The task is to find the biaxial strain in the (010) plane at which the density of InAg2Sn (Cmmm) reaches 9.04 g/cm³, within 0.02 g/cm³. Each run is an r2SCAN calculation in VASP 6.6.1. Only the settings -2, -1, 0, +1 and +2 % are supported for runs.

At 0 %, the first run yields 8.83 g/cm³. -1 % is chosen next because the value is too low and stretching a crystal usually lowers its density. The calculation returns 8.94 g/cm³.

From the last two runs, a linear estimate places the target at about -1.9 %. At -2 %, the nearest setting available, the result is 9.03 g/cm³. With this result inside the tolerance, the workflow finishes after three runs.